Which of 11 crystals of 5 elements has a maximum zone-centre phonon frequency without LO shift of 317.17 cm⁻¹, within 20.00 cm⁻¹? Candidates were calculated one at a time with PET-OMat-S in UPET. Each candidate's bulk modulus, known from previous calculations, is shown in the table below.

```
candidate      structure  bulk modulus (GPa)
TaNbW2CN3           P4mm              330.82
Mg2Hg6Te6SeS         R3m               34.22
Ag2HgSiTeSe3          Cm               41.69
KHgCO3F            P-6m2               52.49
CdCuAgSiSe4          I-4               54.21
Zn3Cd3TeSe3S2       P31m               49.50
In2B2SbAs2P         Pmm2               72.01
Zn4Hg2Te4SeS          C2               43.09
Zn2Hg6Te6SeS         R3m               37.16
RbKLiInCl6         F-43m               21.76
Hf2TaNbCN3          P4mm              267.48
```

Earlier results for crystals of 5 elements showed that those with a higher bulk modulus mostly had a higher maximum zone-centre phonon frequency without LO shift. This guided the choice of candidates.

For TaNbW2CN3, the first candidate, the maximum zone-centre phonon frequency without LO shift came out as 636.16 cm⁻¹. This was too high, so a crystal with a lower bulk modulus came next: Hf2TaNbCN3, whose bulk modulus was 267.48 GPa. It gave 609.84 cm⁻¹. Being too high, the result pointed to a lower bulk modulus. In2B2SbAs2P (72.01 GPa) was calculated next and gave 538.45 cm⁻¹. The value was above the target. A lower bulk modulus was needed, and Mg2Hg6Te6SeS, at 34.22 GPa, gave 304.25 cm⁻¹. This crystal met the target within the tolerance, so the search ended here.